Locating a crystal with a specified band gap among crystals that contain nitrogen

The aim is to find, among 9 crystals that contain nitrogen, one with a band gap of 2.283 eV within 0.090 eV. Candidates are calculated one by one using rSCAN in VASP. These calculations start from structures that had already been relaxed with r2SCAN. Below, the candidates are listed together with their mean atomic mass, which is known beforehand.

| candidate | structure | mean atomic mass (u) |
|---|---|---|
| YScAlInN4 | Cm | 41.5 |
| GaInAsN | P3m1 | 68.4 |
| GaN | wurtzite | 41.9 |
| Ga3AlN4 | P3m1 | 36.5 |
| HfTi2MoN2 | Imm2 | 66.4 |
| Y2ScInN4 | Cmme | 49.2 |
| Y3Sc2AlN6 | Cm | 39.0 |
| AlIn5SbAs3N2 | P1 | 81.3 |
| KAu2BN2 | I4/mmm | 78.6 |

The search draws on a trend seen in earlier results for crystals that contain nitrogen, where a higher mean atomic mass mostly comes with a smaller band gap. The search starts with HfTi2MoN2. Its band gap comes out at 0.000 eV. Since the value is too low, Ga3AlN4 is tried next because of its lower mean atomic mass of 36.5 u. Its result is 2.780 eV. Drawing a straight line through the two most recent results points to a mean atomic mass near 41.8 u. We therefore try GaN (41.9 u) and obtain 2.317 eV. That matches the target within the tolerance, and the search stops.